The mean nearest-neighbour distance of InAs (zinc blende) was calculated with VASP at the r2SCANh level for several values of the strain along [001] under uniaxial stress, until a value of 2.6299 Å was reached within 0.0005 Å. The available settings are restricted to -2.4, -1.2, 0, +1.2 and +2.4 %.

At 0 %, a value of 2.6346 Å was obtained. The value obtained so far was too high. Since stretching a crystal usually moves its atoms apart, the search moved to -1.2 %, which gave 2.6326 Å.

Linear estimation from the last two runs gives approximately -2.8 %. The calculation was therefore performed at -2.4 %, the nearest setting available, and gave 2.6299 Å. The condition is fulfilled at -2.4 %, where 2.6299 Å was found. In total, three runs were required.

For reference, the runs discussed above are tabulated below in the order in which they were made.

| strain (%) | mean nearest-neighbour distance (Å) |
|---|---|
| 0 | 2.6346 |
| -1.2 | 2.6326 |
| -2.4 | 2.6299 |